CsSnBr3 (cubic perovskite): the density as a function of the share of Cs replaced by Rb

For CsSnBr3 (cubic perovskite), the density is to be brought to 3.980 g/cm³, within 0.020 g/cm³, by varying the share of Cs replaced by Rb. Calculations with PBE in Quantum ESPRESSO 7.5 supply the values. Results can be obtained at 0, 33.3, 66.7 and 100 %, but not at intermediate settings.

The search begins at 33.3 %, which gives 3.877 g/cm³.

This is too low, and one run does not show which direction to take. A second run at 0 % gives 3.987 g/cm³.

This is within the tolerance, and the search ends.